At which strain along [11-20] under uniaxial stress does the transverse strain of SiGe (P-6m2) reach -0.360 %, within 0.040 %? Calculations with Tersoff in LAMMPS 22 Jul 2025 answer this. The available settings are limited to -1.6, -0.8, +0.8 and +1.6 %.

The first run, at -1.6 %, gives 0.378 %. So far the value is too high. It is known that a crystal that is stretched in one direction usually shrinks across it. This points to -0.8 % as the next setting. The result is 0.185 %. A straight line through the last two runs reaches the target near +1.46 %. The nearest available setting is +1.6 %, which gives -0.349 %. The result is close enough to the target. No further runs are needed.